**Determination of the shear strain between [001] and [100] at which Al3AsP2 (Pmm2) attains a given minimum direct gap**

The question to be answered is at which shear strain between [001] and [100] the minimum direct gap of Al3AsP2 (Pmm2) reaches 1.24 eV, within 0.01 eV. It is answered by calculations with LDA in Quantum ESPRESSO 7.5. The crystal structures had been relaxed with PBE before these calculations were made. Calculations can be carried out at the following settings only: 0, +1.2, +2.4 and +3.6 %.

A first run is made at 0 %, and a value of 1.34 eV is obtained. The first run is made at an extreme setting and yields a value that is too high. The remaining settings all lie on one side of it, so +1.2 % is chosen next. The result is 1.32 eV. The change was in the right direction but too small. A run at +2.4 %, further along, yields 1.28 eV. If the last two points are joined by a straight line, the target is met at roughly +3.6 %. At +3.6 %, the nearest setting that can be used, the result is 1.24 eV. The target of 1.24 eV is thus met within the tolerance, and the search is complete after four runs.